**Searching crystals that contain lithium for a given effective electron mass**

Problem: from 10 crystals that contain lithium, find a crystal with an effective electron mass of 0.8 mₑ (tolerance 0.1 mₑ). The effective electron mass is computed with WC in GPAW for one candidate at a time. Before these calculations, the structures had been relaxed with a different method, PBEsol. Earlier calculations give the following values of minimum direct gap for the candidates.

```
candidate              minimum direct gap (eV)
LiTa2AgO6 (R3)                             2.2
LiIn2AgS4 (I-4)                            1.2
LiIn3P2Te2 (P-4m2)                         0.7
Li4Ti2SiSnO10 (P-4m2)                      3.4
LiBiO3 (R-3c)                              0.8
Li3BiO4 (I-42m)                            1.4
LiCuBrCl (P3m1)                            1.0
LiTa2CuO6 (R3)                             1.1
Li4Ti2SiPbO10 (P-4m2)                      2.0
Li3NbO4 (I-42m)                            5.3
```

Among crystals that contain lithium, earlier results show a common trend: the larger the minimum direct gap, the larger the effective electron mass, in most cases. This trend directs the search.

We start with Li4Ti2SiSnO10, which gives 2.2 mₑ. The value is too high. Moving to a smaller minimum direct gap, we calculate LiTa2CuO6, whose minimum direct gap is 1.1 eV, and obtain 0.8 mₑ. The search ends here after two runs: this crystal meets the target.